Searching crystals that contain titanium for the desired density of states near the Fermi level

This section follows a search through 9 crystals that contain titanium for a density of states near the Fermi level of 0.56 states/eV per atom, with a tolerance of 0.04 states/eV per atom, where each candidate was calculated in turn with PBEsol in VASP. For each candidate, the mean nearest-neighbour distance is already known from previous calculations and is shown below.

\begin{tabular}{lr}
\hline
candidate & mean nearest-neighbour distance (Å) \\
\hline
TiCrB3 (Cmcm) & 1.9354 \\
Ti2W3CN4 (P3m1) & 2.1382 \\
TiTaCo5Ru (Pmm2) & 2.5158 \\
TiMoN (I-4m2) & 2.0617 \\
TiTaIr4 (F-43m) & 2.6934 \\
TiTaW2Mo4 (P4/mmm) & 2.7250 \\
TiPd4Ge (P-6m2) & 2.5557 \\
TiTa4VC4 (C2/m) & 2.1379 \\
Ti2Ir (I4/mcm) & 2.6162 \\
\hline
\end{tabular}

For crystals that contain titanium, previous results indicate that the density of states near the Fermi level is mostly higher when the mean nearest-neighbour distance is larger, and the search made use of this. The search begins with TiCrB3, which gives a density of states near the Fermi level of 0.48 states/eV per atom. The value is too low, which points to a crystal with a larger mean nearest-neighbour distance, and TiMoN, whose mean nearest-neighbour distance is 2.0617 Å, yields 0.55 states/eV per atom. That matches 0.56 states/eV per atom within the tolerance, so this crystal is the one being looked for.